### Computational screening of films with (100) faces by ionisation energy

One at a time, 9 films with (100) faces are calculated with r2SCAN+rVV10 in the unnamed code until one gives an ionisation energy of 5.71 eV within 0.10 eV. Previously calculated values of the band gap for all candidates are collected in the table that follows.

| candidate | crystal structure | film | band gap (eV) |
|---|---|---|---|
| KLaTi2O6(100) | I-42m | 10.9 Å | 2.803 |
| InAgS2(100) | Pna2_1 | 10.5 Å | 1.175 |
| ThHfSi2O8(100) | I-4m2 | 6.9 Å | 4.554 |
| Si5C(100) | I-4m2 | 7.1 Å, H-capped | 0.338 |
| CuSbS2(100) | Pnma | 12.0 Å | 0.321 |
| PbSe2(100) | I4/mcm | 12.8 Å | 0.229 |
| Ca4As2O(100) | I4/mmm | 9.0 Å | 0.876 |
| InHO2(100) | Pmn2_1 | 13.3 Å | 2.239 |
| ZrO2(100) | Pca2_1 | 13.3 Å | 4.020 |

Earlier results for films with (100) faces indicate that those with a larger band gap mostly have a higher ionisation energy, which is used to guide the search.

The calculation for ZrO2(100) comes first and returns 7.60 eV.

Next is InAgS2(100), whose band gap of 1.175 eV is smaller. Its result is 5.93 eV.

Next comes Ca4As2O(100), whose band gap of 0.876 eV is closest to the linear estimate of 0.800 eV. Its result is 3.12 eV.

Combining the completed calculations with the search criterion places the band gap of the sought crystal between 0.876 eV and 1.175 eV. None of the untested candidates lies within this window. Among the crystals computed so far, InAgS2(100) came closest, with 5.93 eV.